The aim was to find the pressure at which the mean nearest-neighbour distance of Ag3Sn (P-6m2) reached 2.81 Å within 0.01 Å. This was determined from WC calculations in Quantum ESPRESSO. The grid of settings comprised 0, 2.5, 5, 7.5 and 10 GPa only.

A first calculation was made at 0 GPa and gave 2.88 Å. The value obtained so far was too high. Since pressure usually brings the atoms closer together, the next run used 2.5 GPa, which gave 2.86 Å. The change was in the right direction but insufficient. Continuing to 5 GPa gave 2.84 Å. Since the previous step was in the correct direction but too small, a run at 7.5 GPa, further along, was carried out. It yielded 2.83 Å. According to a linear estimate based on the last two runs, the target lay at about 12.5 GPa. The next run was therefore made at 10 GPa, giving 2.81 Å. The target was met at 10 GPa, where the calculation gave 2.81 Å.